### Searching crystals that contain phosphorus for a target density

We look for a crystal among 9 crystals that contain phosphorus with a density of 3.23 g/cm³. A result within 0.10 g/cm³ counts. Each candidate is calculated on its own with PBEsol in GPAW 26.7.0. For each candidate, the mean atomic mass is known in advance. The values are listed here.

```
candidate   structure  mean atomic mass (u)
WP               Pnma                107.41
Si3Sn3P8           Pm                 49.16
NaPdPSe4       I4/mcm                 68.04
CsBe4P3        P4/mmm                 32.74
BaFe2SbP         I4mm                 80.35
SrZn2SbP         P3m1                 74.22
Al5SbAs3P          Cm                 51.24
AlIn4As3P2         C2                 77.30
Ga3As2P         I-4m2                 65.00
```

I used a trend from earlier results for crystals that contain phosphorus. In these, a higher mean atomic mass mostly comes with a higher density. We start with Si3Sn3P8. The result is 3.55 g/cm³. Since the result is too high, we look for a lower mean atomic mass. CsBe4P3 has 32.74 u. Its result is 3.27 g/cm³. This result is within the tolerance, so the search is over. This is the crystal we wanted.